Candidates from 12 crystals of two elements are calculated one by one with SevenNet-l3i5 in SevenNet until one has a mean nearest-neighbour distance of 2.4495 Å within 0.0200 Å.

The table gives the known mean atomic mass of each candidate.

```
candidate            mean atomic mass (u)
FeCo7 (P4/mmm)                       58.5
Co3Pd (Imm2)                         70.8
PtSn2 (P31m)                        144.2
Ni2Pd (P-3m1)                        74.6
V3Pt (Pm-3n)                         87.0
VAu4 (I4/m)                         167.8
TbTe (WC type)                      143.3
Ir2P (antifluorite)                 138.5
GeO2 (P6_3/mmc)                      34.9
AlFe3 (Cu3Au type)                   48.6
Zr2Ir (I4/mcm)                      124.9
FeW (CsCl type)                     119.8
```

Since earlier results for crystals of two elements show that a higher mean atomic mass mostly goes with a larger mean nearest-neighbour distance, the choice follows this trend.

First, PtSn2 is calculated, giving 2.7383 Å.

A lower mean atomic mass should lower the result, so FeW (119.8 u) is calculated next, giving 2.5705 Å.

A linear estimate from the last two results places the target at a mean atomic mass of about 102.2 u. The closest remaining candidate is V3Pt, at 87.0 u, which gives 2.4788 Å.

From the last two results, a straight line suggests a mean atomic mass of about 76.5 u. Ni2Pd, with 74.6 u, is nearest among the rest and gives 2.5164 Å.

The result for Ni2Pd moved away from the target, against the rule of thumb, so the mean atomic mass is not all that counts. The search continues. Being too high, the result calls for a lower mean atomic mass. Co3Pd, with 70.8 u, gives 2.4773 Å.

Too high. The next candidate has a lower mean atomic mass: FeCo7, at 58.5 u, gives 2.4418 Å.

This crystal matches the target of 2.4495 Å within tolerance and is the one sought, found after six runs.